Finding a match for a specified minimum direct gap among crystals that contain antimony

To find a crystal among 16 crystals that contain antimony whose minimum direct gap equals 3.9 eV within 0.1 eV, we calculated the minimum direct gap candidate by candidate using LAK in VASP. The following table gives, for each candidate, the formation energy known from earlier calculations.

| candidate | structure | formation energy (eV/atom) |
|---|---|---|
| NbIn2SbO8 | P2 | -2.2362 |
| Sr3SbN | Pm-3m | -1.0200 |
| Al3Sb2As | P3m1 | -0.3143 |
| InBSbAs | R3m | 0.1027 |
| AlIn4Sb5 | R3m | -0.3036 |
| SrTaSbO6 | F-43m | -2.7114 |
| K3SbS4 | I-43m | -1.1304 |
| Mg2Sb2O7 | C2/m | -2.1218 |
| AlInSbP | P3m1 | -0.3755 |
| Sr3Si2Sb4 | C2/c | -0.6357 |
| AlSb | zinc blende | -0.2470 |
| LiBeSb | P6_3mc | -0.2160 |
| Cs2AgSbBr6 | Fm-3m | -1.4120 |
| InBSbP | P3m1 | 0.0256 |
| Cs2AgSbCl6 | Fm-3m | -1.6165 |
| BaTaSbO6 | F-43m | -2.6710 |

The choice of candidates was guided by earlier results for crystals that contain antimony, in which a higher formation energy mostly goes together with a smaller minimum direct gap. The first candidate, AlInSbP, gives a minimum direct gap of 0.6 eV. This is below the target, so we turned to a crystal with a lower formation energy, namely SrTaSbO6 (-2.7114 eV/atom), which gives 3.9 eV. The crystal thus meets the target of 3.9 eV within the tolerance and is the one the search was aimed at.